Here the transverse speed of sound of InAs (zinc blende) should come out at 2.155 km/s, within 0.010 km/s. The unknown is the share of As replaced by Sb. We search for it with PBEsol runs in VASP 6.6.1. Calculations can be run at 0, 25, 50, 75 and 100 %, and at no other setting.

At 50 %, the starting point, the value is 1.977 km/s. That is too low. One run cannot show which way to go, so we try a second setting, at 100 %. It gives 1.870 km/s.

That took us further from the target. A run on the other side, at 25 %, gives 2.052 km/s. We have not gone far enough. The next run is at 0 %, a step further on. It returns 2.154 km/s. At 0 % the result, 2.154 km/s, is on target. We stop here, after four runs.